At what strain along [001] under uniaxial stress does W2C (Pbcn) arrive at a density of 17.191 g/cm³, give or take 0.010 g/cm³? The search below answers this with PBEsol calculations in the unnamed plane-wave code. Runs are available at -1.6, -0.8, 0, +0.8 and +1.6 % and at no other settings.

A first calculation at -0.8 % yields 17.140 g/cm³. So far the result is too low. Physics offers a guide here: stretching a crystal usually lowers its density. Following that hint, the next run uses -1.6 % and yields 17.192 g/cm³.

With that, the target of 17.191 g/cm³ is met within the tolerance, and two runs turned out to be enough. To reach exactly 17.191 g/cm³, interpolation between the runs points to about -1.585 %.